Target: a density of 4.481 g/cm³, within 0.100 g/cm³, among 11 crystals that contain arsenic. Each candidate is calculated in turn using r2SCAN+D3(BJ) in the unnamed plane-wave code. Known values of mean atomic mass for all candidates are as follows.

```json
[
  {"candidate": "Al3AsP2 (P3m1)", "mean atomic mass (u)": 36.30},
  {"candidate": "BiSb2AsS6 (Cm)", "mean atomic mass (u)": 71.98},
  {"candidate": "Zn2SiGeAs4 (I-4)", "mean atomic mass (u)": 66.40},
  {"candidate": "Sn6As3P (R-3m)", "mean atomic mass (u)": 96.80},
  {"candidate": "As2Te3 (R-3m)", "mean atomic mass (u)": 106.53},
  {"candidate": "Sn2AsPCl2 (Pm)", "mean atomic mass (u)": 69.04},
  {"candidate": "In2AsP (P-4m2)", "mean atomic mass (u)": 83.88},
  {"candidate": "In2SbAs (P3m1)", "mean atomic mass (u)": 106.58},
  {"candidate": "AsPN2F4 (Cm)", "mean atomic mass (u)": 26.24},
  {"candidate": "As3PTe6 (Pm)", "mean atomic mass (u)": 102.13},
  {"candidate": "Zn6As3BrCl2 (P31m)", "mean atomic mass (u)": 63.99}
]
```

In crystals that contain arsenic, as earlier results show, a higher density mostly accompanies a higher mean atomic mass. The search uses this as a guide.

A first calculation, for In2SbAs, gives 5.649 g/cm³.

Too high, so the search moves to a lower mean atomic mass and takes BiSb2AsS6, with 71.98 u. The result is 4.803 g/cm³.

The straight line through the two latest results meets the target at a mean atomic mass near 58.81 u. The next candidate, Zn6As3BrCl2 (63.99 u), returns 4.440 g/cm³.

The result is close enough to the target, and the search among crystals stops here.